## Screening of films with (010) faces by electron affinity

Calculations with r2SCAN+D3(BJ) in VASP were made, one candidate at a time, to find which of 10 films with (010) faces had an electron affinity of 5.0 eV within 0.1 eV. The crystal structures had been relaxed with r2SCAN beforehand.

The table below lists the band gap of each candidate, taken from earlier calculations.

```
candidate	crystal structure	film	band gap (eV)
AlIn2P3(010)	Cc	3.5 Å	2.6
GaIn2SbAs2(010)	Imm2	12.9 Å	0.8
Ga3AlN4(010)	Cm	7.9 Å	2.3
Al3GaIn2As3P3(010)	Cm	18.2 Å	1.5
Na3BiO4(010)	P2/c	13.4 Å	1.5
CaCl2(010)	Pnnm	6.5 Å	6.0
BiSeI(010)	Pnma	6.3 Å	1.6
Al5SbAs3P(010)	Cm	6.1 Å	0.5
SiGe3(010)	Imm2	6.5 Å, H-capped	1.1
NaHO(010)	P2_1/m	11.8 Å	3.2
```

The candidates were ordered using earlier results for films with (010) faces: in those, a larger band gap mostly meant a smaller electron affinity.

1. For BiSeI(010), the first candidate, the electron affinity came out as 4.1 eV.
2. Being too low, the result pointed to a smaller band gap. Al5SbAs3P(010) (0.5 eV) was calculated next and gave 5.0 eV.

That result was within the tolerance, and the search among the crystals ended with this one.